Setting the mean nearest-neighbour distance of In2Se2S (P-3m1) by variation of biaxial strain in the (0001) plane

For In2Se2S (P-3m1), the biaxial strain in the (0001) plane is varied until the mean nearest-neighbour distance comes to 2.678 Å within 0.002 Å. Method: PBE+D3(BJ), program: VASP. No settings other than -2, -1, 0, +1 and +2 % can be run.

At 0 %, 2.686 Å is obtained. Result so far: too high. It is known that stretching a crystal usually moves its atoms apart. Accordingly, -1 % was run next and gave 2.678 Å. This falls within the tolerance, so no further settings were tried.